**A screen of films with (010) faces by ionisation energy**

The question is which of 11 films with (010) faces has an ionisation energy of 5.8 eV, within 0.1 eV. To answer it, the ionisation energy is calculated with PBEsol in GPAW, one candidate after the other. The structures used here come from an earlier relaxation with PBE.

Earlier calculations give the band gap for every candidate, as shown in the table.

```
candidate        crystal structure    film  band gap (eV)
Al2GaAsP2(010)                Imm2   5.9 Å            0.3
Zn2Cd3S5(010)                   Cm   8.1 Å            1.8
Cd4Te3Se(010)                   Cm  11.5 Å            1.3
ZnHg2Se2S(010)                  Cm   6.3 Å            1.1
NaCuO2(010)                   C2/m   8.3 Å            0.5
Ga3Sb2P(010)                  Imm2  19.0 Å            0.2
BeCd2Se2S(010)                Imm2  18.4 Å            1.2
GaAlN2(010)                 Pmc2_1   5.5 Å            2.2
AlGa3AsP3(010)                  Cm   5.9 Å            0.4
AlBN2(010)                      Cm   5.3 Å            1.9
Ge2BiSbTe5(010)                 Cm   6.2 Å            0.8
```

Earlier results indicate that, for films with (010) faces, the ionisation energy is mostly higher where the band gap is larger. The choice of candidates follows this pattern. For AlGa3AsP3(010), the first candidate, the calculated ionisation energy is 5.4 eV. This is too low, so a crystal with a larger band gap is tried next: Ge2BiSbTe5(010), whose band gap is 0.8 eV. It gives 4.5 eV. Contrary to the rule of thumb, Ge2BiSbTe5(010) took the value further from the target. The band gap is clearly not all that counts, and the search continues. To bring the value up, the search moves to a larger band gap. With 2.2 eV, GaAlN2(010) is chosen, and it gives 5.8 eV. This crystal meets the target within the tolerance, which ends the search after three runs.